Screening crystals that contain silicon for a chosen minimum direct gap

The task: among 14 crystals that contain silicon, find one with a minimum direct gap of 4.724 eV, give or take 0.200 eV. Each candidate is calculated separately with LAK, using VASP. Keep in mind that the geometries come from an earlier relaxation with PBEsol. We already know the mean atomic mass of every candidate, as listed below.

| candidate | structure | mean atomic mass (u) |
|---|---|---|
| Si5Sn | Imm2 | 43 |
| MgSiN2 | Pna2_1 | 20 |
| Y2HfSiO7 | Cm | 45 |
| Si7Ge | P-43m | 34 |
| CaLi2SiO4 | I-42m | 18 |
| TiSiO4 | P2 | 23 |
| HfSiC2 | P6_3mc | 58 |
| ZrSiO4 | P2 | 31 |
| Si2GeN4 | P2_1/m | 26 |
| ZnSiO3 | Cm | 28 |
| SnSiO4 | P2 | 35 |
| SiGe2 | P3m1 | 58 |
| Si5Ge5SnC | Cm | 53 |
| Si2Sn | Cm | 58 |

For crystals that contain silicon, earlier results show the mean atomic mass and the minimum direct gap mostly moving in opposite directions, so a higher mean atomic mass suggests a smaller minimum direct gap. That guides our choice.

Our first calculation is for MgSiN2, and it gives a minimum direct gap of 5.586 eV. That's above the target. Next is Si2GeN4, whose mean atomic mass is higher at 26 u, and it gives 4.758 eV. This crystal fits the target, and the search is done.